The task is to find the pressure that brings the volume per atom of Zn3SnTe4 (P4/mmm) to 23.7 Å³, within 0.1 Å³. Each run is a calculation with LDA in CP2K. The choice of setting is limited. A run can be made at 0, 1, 2 and 4 GPa only.

A first calculation at 1 GPa yields 24.0 Å³.

So far the result is too high. It is known that pressure lowers the volume per atom. The search therefore moves to 2 GPa. The value there is 23.6 Å³.

That value falls within the tolerance, and the search stops here.

If we interpolate between the runs, exactly 23.7 Å³ corresponds to about 1.75 GPa.